Progress report: biaxial strain in the (0001) plane and the strain normal to the plane of MgGaInO4 (R3m)

I am looking for the biaxial strain in the (0001) plane at which the strain normal to the plane of MgGaInO4 (R3m) comes to -1.4 % (within 0.2 %), using PBEsol in Quantum ESPRESSO. Runs are possible only at -1.6, -0.8, +0.8 and +1.6 %, so the answer has to come from these settings.

My first calculation was at +0.8 %. The result is -0.8 %. The value so far was too high. Since a crystal that is stretched in a plane usually gets thinner across it, I moved to +1.6 %, on the side this points to, and obtained -1.5 %. Since this is within the tolerance, no further runs were needed. To reach exactly -1.4 %, the interpolated setting would be about +1.486 %.